Goal: among 10 crystals of space group R3m, one with a minimum direct gap of 1.0 eV, within 0.1 eV. I run PBE in Quantum ESPRESSO on the candidates one after the other. Geometries: relaxed earlier with PBEsol, then kept fixed for these calculations.

Candidates with their mean atomic mass, known in advance:

| candidate | mean atomic mass (u) |
|---|---|
| Na2Li2TeO | 33.9 |
| YAgSeO | 72.9 |
| MgZnO2 | 30.4 |
| Tl3SbS3 | 118.7 |
| Al7InP8 | 34.5 |
| KNbO3 | 36.0 |
| NaAsTeSe | 76.1 |
| TlBiTeSe | 155.0 |
| Al3In2N5 | 38.1 |
| Al7GaP8 | 31.6 |

From what I have seen before for crystals of space group R3m, the minimum direct gap tends to fall as the mean atomic mass rises. I pick candidates on that basis.

1. First run: MgZnO2, with a minimum direct gap of 1.5 eV.
2. Above target. Next candidate: Al3In2N5, mean atomic mass 38.1 u, which is higher. It gives 1.0 eV.

Close enough to 1.0 eV. This is the one.